This section determines, by PBE calculations in the unnamed plane-wave code, the share of Fe replaced by Co that brings the lattice parameter c of FeB (Pnma) to 3.967 Å with a tolerance of 0.001 Å. The set of permitted settings is limited to 0, 6.25, 12.5 and 25 %, and any run must use one of these.

Run one is made at 0 % and gives 3.991 Å. The first run was made at one end of the range of settings, and its value came out too high. Only settings on one side of it therefore remain, so 12.5 % was run next, giving 3.980 Å.

A straight line through the last two runs reaches the target at about 27.3 %. The nearest available setting is 25 %, which gives 3.967 Å. The target is reached to within tolerance, and the search ends.